The task was to find the thickness of a film with (001) faces at which the mean nearest-neighbour distance of V2Cl (C222) reached 2.3911 Å, within 0.0005 Å. This was determined with PBE calculations in VASP. Only the settings 5.7, 11.5, 17.2 and 23 Å were available for runs.

The search started at 23 Å, which gave 2.3940 Å. Since the first run was already at the limit of the range and gave too high a value, the remaining settings all lay in one direction. 17.2 Å was selected next. Result: 2.3911 Å. That value lay within the tolerance, and the search was closed.